Finding the biaxial strain in the (001) plane that gives Sr2TiSnO6 (I4/m) the wanted strain normal to the plane

We look for the biaxial strain in the (001) plane that gives Sr2TiSnO6 (I4/m) a strain normal to the plane of -1.207 %, within 0.100 %. Each run is a PBE calculation in VASP 6.6.1. The available settings are -2.4, -1.2, +1.2 and +2.4 %. No other values can be used.

The search starts at -1.2 %, with a result of 0.904 %. The current value is too high. Because a crystal that is stretched in a plane usually gets thinner across it, the next setting is +2.4 %. This run gives -1.563 %. Between -1.2 % and +2.4 % the target must be crossed. So the next run is at +1.2 %. This gives -0.821 %. The search ends without a match. The results for +1.2 % and +2.4 % enclose -1.207 %, but both miss the tolerance. We report +2.4 %, which gives -1.563 %. A straight line between the two points gives roughly +1.8 %.